The search looks among 13 crystals that contain cadmium for one with a minimum direct gap of 2.4 eV, within 0.1 eV. Each candidate is calculated in turn with HSE06@PBE in GPAW. The calculations used structures relaxed beforehand with r2SCAN. Each candidate's mean atomic mass is known beforehand, as listed below.

| candidate | mean atomic mass (u) |
|---|---|
| CdPbTe2 (P3m1) | 143.7 |
| CdPbSe2 (P6_3mc) | 119.4 |
| Zn2Cd4Se5S (P3m1) | 83.9 |
| CaMg2ZnCd2Se6 (Cm) | 71.1 |
| CdSnF6 (R-3) | 43.1 |
| CdBiS2Br (C2/m) | 93.1 |
| ZnCdSiGeO6 (R3) | 37.4 |
| Cd3HgSe2S2 (Cm) | 95.0 |
| MgCdGePbO6 (R3) | 51.3 |
| Mg3Zn2Cd3Se8 (Pm) | 73.3 |
| CdSbS2Br (C2/m) | 75.6 |
| ZnBeCd3Te4Se (C222) | 100.1 |
| CdSnP2 (I-42d) | 73.3 |

For crystals that contain cadmium, earlier results link a higher mean atomic mass with a smaller minimum direct gap in most cases. The choice of the next candidate followed this rule. First, Cd3HgSe2S2 is tried. It gives a minimum direct gap of 1.2 eV. This is too low. A crystal with a lower mean atomic mass is next. This is Mg3Zn2Cd3Se8, with a mean atomic mass of 73.3 u. It gives 2.1 eV. By a linear estimate, the target lies at a mean atomic mass of about 66.1 u. The nearest candidate left is CaMg2ZnCd2Se6 (71.1 u). It gives 2.4 eV. This is the crystal that was looked for. No further crystals were checked.